The question is which of 8 crystals that contain fluorine has a bulk modulus of 72 GPa, within 2 GPa. I calculated the bulk modulus for one candidate at a time, with PBEsol+D3(BJ) in SIESTA. From earlier calculations we have the volume per atom for each candidate:

| candidate | structure | volume per atom (Å³) |
|---|---|---|
| CaF2 | fluorite | 12.961 |
| HgF2 | fluorite | 13.529 |
| NaAgAu2F8 | I422 | 13.714 |
| SrF2 | fluorite | 15.473 |
| LaAgF4 | R-3m | 15.614 |
| RbLaF4 | R-3m | 18.234 |
| MgF2 | fluorite | 9.938 |
| NaCdF3 | cubic perovskite | 16.350 |

Earlier results tell us something about crystals that contain fluorine. When the volume per atom is larger, the bulk modulus is mostly lower. I relied on that.

I started with RbLaF4, which gives 50 GPa.

The value is too low. Next came NaCdF3, with a smaller volume per atom of 16.350 Å³. That gives 67 GPa.

Joining the last two results with a straight line, the target falls at a volume per atom of about 15.796 Å³. Of the remaining crystals, LaAgF4 is closest, at 15.614 Å³. It gives 71 GPa.

That settles it, after three runs in total.